At which biaxial strain in the (0001) plane does the minimum optical phonon frequency of AlAgSeS (R3m) reach 40 cm⁻¹, within 1 cm⁻¹? Calculations with PBE in the unnamed plane-wave code can answer this. Runs were possible at a fixed set of settings only. These were -3, -1.5, 0, +1.5 and +3 %.

A first calculation at 0 % gives 46 cm⁻¹. That is too high. One run does not show which way to go, so we try +3 %. It gives 50 cm⁻¹.

Fitting a straight line to the last two runs gives about −4.5 %. So the next run is at −3 %. It gives 40 cm⁻¹. Done. At −3 %, we get 40 cm⁻¹. In total, the search needed three runs.